### Search among crystals of space group C2 for a target minimum direct gap

From 10 crystals of space group C2, a crystal with a minimum direct gap of 2.48 eV, within 0.20 eV, is to be found. Candidates are calculated singly with PBEsol in SIESTA. The mean nearest-neighbour distance of each candidate is known from earlier calculations and is listed below.

```
candidate     mean nearest-neighbour distance (Å)
MgV2CdO7                                   1.7896
Si2GeO6                                    1.6524
LuScSi2O7                                  1.7294
LuInSi2O7                                  1.7363
Zn4Hg2Te4SeS                               2.5601
V2ZnCdO7                                   1.7893
TaNbN2                                     2.1989
Si3Pb2C5                                   1.9719
V2CdHgO7                                   1.8082
ZnAl4CdSe8                                 2.4390
```

In choosing among the candidates, use is made of the observation that, for crystals of space group C2, a larger mean nearest-neighbour distance mostly goes with a smaller minimum direct gap.

1. For Si3Pb2C5, the first candidate, the minimum direct gap comes out as 1.92 eV.
2. The result is too low. V2CdHgO7, whose mean nearest-neighbour distance is smaller at 1.8082 Å, follows and gives 2.34 eV.

A value of 2.34 eV is obtained for V2CdHgO7, meeting the target of 2.48 eV. Two runs were needed in total.